Target for this search: a formation energy of -1.465 eV/atom, within 0.030 eV/atom, among 11 crystals that contain aluminium. The candidates are calculated one by one with rev-vdW-DF2 in CP2K. The mean atomic mass is already known for every candidate and is listed below.

```
candidate  structure  mean atomic mass (u)
AlIn4Sb5         R3m                109.51
AlIn3Sb3N        R3m                 93.84
Al2Ru3Mo3        R32                 80.63
Li2AlRh        F-43m                 35.94
ScAl4GaN6         Cm                 25.55
YAl2In3N6         Cm                 47.61
YAl8Cu4       I4/mmm                 43.00
Al2CuRu       P4/mmm                 54.64
AlInBN3         P3m1                 32.44
Al2TeSe          R3m                 65.13
AlAuTe2        I-42d                119.79
```

In earlier work on crystals that contain aluminium, crystals with a higher mean atomic mass have mostly shown a higher formation energy. The next candidate is chosen with this in mind.

1. The search began with AlIn3Sb3N. Its formation energy came out as 0.017 eV/atom.
2. As the value is too high, the search moved to a lower mean atomic mass, choosing AlInBN3 (32.44 u). The calculation gave -0.098 eV/atom.
3. The result exceeds the target. The next candidate is therefore ScAl4GaN6, whose mean atomic mass is lower at 25.55 u. Its result was -1.482 eV/atom.

This identifies the crystal in question, and no further candidates were examined.